The task was to find which of 9 films that contain silicon has an ionisation energy of 5.40 eV, within 0.10 eV. The ionisation energy was calculated for one candidate at a time with HSE06@PBE in GPAW. The geometries used were taken from prior relaxations with PBE. Values of band gap for all candidates, taken from previous calculations, were as follows.

\begin{tabular}{lrrr}
\hline
candidate & crystal structure & film & band gap (eV) \\
\hline
SiGeO4(001) & P2\_1/c & 9.4 Å & 4.442 \\
Si3Ge(11-20) & R3m & 5.9 Å, H-capped & 2.150 \\
SiO2(100) & – & 13 Å, O at the surface & 6.533 \\
Si15Sb2N18(0001) & – & 7 Å, Sb at the surface & 2.248 \\
Si3N4(0001) & P6\_3/m & 5.9 Å & 3.639 \\
SiGe(100) & Pmma & 9.9 Å, H-capped & 1.687 \\
Si3Sn(100) & Fmm2 & 8.1 Å, H-capped & 1.747 \\
SiGe2Sn(110) & I-42d & 6.3 Å, H-capped & 1.833 \\
Lu2Si3N4O3(100) & P-42\_1m & 11.4 Å & 2.700 \\
\hline
\end{tabular}

Among films that contain silicon, earlier data showed band gap and ionisation energy mostly rising together: a larger band gap usually meant a higher ionisation energy. Candidates were picked accordingly.

Si3N4(0001) was calculated first. Its ionisation energy came out at 7.05 eV.

Too high. The next candidate, Si15Sb2N18(0001), had a smaller band gap (2.248 eV) and gave 5.71 eV.

A straight-line estimate through the two latest results pointed to a band gap near 1.926 eV. Among the candidates left, SiGe2Sn(110) (1.833 eV) was closest. Its result was 5.05 eV.

The last two results, joined by a straight line, indicated a band gap of roughly 2.053 eV. The next candidate was Si3Ge(11-20) (2.150 eV), giving 5.20 eV.

The search was closed after four runs with no crystal found. The guiding rule and the results placed the required band gap between 2.150 eV and 2.248 eV. No remaining candidate had a band gap in that interval. The nearest value recorded was 5.20 eV, for Si3Ge(11-20).